To pin down the share of Ge replaced by Si at which Ge (P4_32_12) had a lattice parameter a of 5.6654 Å, within 0.0200 Å, a series of MACE-MPA-0 runs was made in MACE. Only a fixed set of settings was available for the simulations: 0, 33.3, 50, 75 and 100 %.

The initial run was made at 75 % and gave 5.7897 Å. The first value was too high. Without knowing which way to move, we ran a second calculation at 100 %, which gave 5.6742 Å. This matched 5.6654 Å closely enough, and the search was complete.